Finding the share of P replaced by As that gives AlIn5P6 (Pmm2) the wanted lattice parameter c

Here the target is a lattice parameter c of 5.795 Å for AlIn5P6 (Pmm2), within 0.010 Å, and the quantity we vary is the share of P replaced by As. Calculations are done with PBEsol in VASP. Keep in mind that calculations are available only at 0, 33.3, 66.7, 83.3 and 100 %, so the answer has to be one of these settings.

At 66.7 %, the first calculation yields 5.930 Å. The value is above the target. With only one point we cannot yet tell the direction, so we try 100 %, which gives 6.012 Å. Drawing a straight line through the last two results, we expect the target at about 12 %. The nearest setting we can use is 0 %, and it gives 5.795 Å. That is within the tolerance, which ends the search after three runs.